The aim is the biaxial strain in the (100) plane at which Al4Ga3As6P (Cm) has a minimum direct gap of 1.20 eV (tolerance 0.02 eV). Runs were done with WC in GPAW 26.7.0. The input structures are PBE-relaxed. There are no runs outside -2, -1, 0, +1 and +2 %, so intermediate settings cannot be checked.

The initial calculation at +1 % gives 0.94 eV.

Too low. With a single point the direction is unknown, so a second run at -1 %: 1.16 eV.

Continuing in the same direction to -2 % gives 1.20 eV.

That is close enough to 1.20 eV to be within the tolerance, so no further runs are needed.